## Choice of share of S replaced by Te for a target band gap in Mo2SeS3 (single layer)

For Mo2SeS3 (single layer) I look for the share of S replaced by Te that brings the band gap to 1.23 eV within 0.02 eV. The runs are r2SCAN calculations done in VASP. Only the settings 0, 16.7, 66.7, 83.3 and 100 % are open to calculation.

I start at 16.7 % and obtain 1.59 eV. That is too high, and one run does not show which way to go, so I make a second run at 83.3 %. It gives 1.24 eV. This result lies close enough to 1.23 eV, and the search ends after two runs.